Using SIESTA 5.4.2 with LDA, we change the biaxial strain in the (001) plane for AgF (CsCl type) until its maximum zone-centre phonon frequency without LO shift lies within 1 cm⁻¹ of 176 cm⁻¹. Only -2, -1, 0, +1 and +2 % are available as settings for the runs.

Starting point: +2 %, giving 173 cm⁻¹. The first run used an end setting of the range and its result was too low, so only settings on one side remain. The next is 0 %, which gives 184 cm⁻¹.

A straight line through the last two runs reaches the target near +1.5 %. The nearest available setting is +1 %, which gives 176 cm⁻¹. That meets the target 176 cm⁻¹ within the tolerance. Search complete after three runs.